Using r2SCAN in GPAW, we work through 10 crystals of space group P6_3/mmc, one at a time, in search of a band gap of 8.5 eV within 0.2 eV. For the structures, we rely on a prior relaxation with r2SCAN+D3(BJ). For all candidates, the mean atomic mass is known in advance, as the following table shows.

```
candidate	mean atomic mass (u)
SbF5	36
GeC	42
GaTe	99
MoSe2	85
PF5	21
RuSe2	86
MoS2	53
InTe	121
BiF5	51
TaS2	82
```

Among crystals of space group P6_3/mmc, a higher mean atomic mass mostly goes with a smaller band gap, according to earlier results. The search uses this to pick the next candidate.

The first candidate is BiF5, and its band gap comes out as 3.0 eV. To bring the result up, we take a crystal with a lower mean atomic mass, namely PF5 at 21 u. Its result is 8.6 eV. This crystal is the one the search looks for, so it ends here.